Tuning the density of Fe4AsP (P4mm) by biaxial strain in the (001) plane

At which biaxial strain in the (001) plane does the density of Fe4AsP (P4mm) come to 8.110 g/cm³, within 0.020 g/cm³? We answer this with calculations using PBEsol in VASP 6.6.1. The setup permits runs at -2.4, -1.2, 0, +1.2 and +2.4 %. No intermediate or further settings enter the calculation.

We start at 0 % and obtain 7.896 g/cm³. The current value is too low. Since stretching a crystal usually lowers its density, the search moves to -1.2 %, which gives 8.007 g/cm³. Drawing a straight line through the last two results, we expect the target at about -2.3 %. The run at -2.4 %, the nearest setting, yields 8.111 g/cm³. The value falls within the tolerance. We stop the search.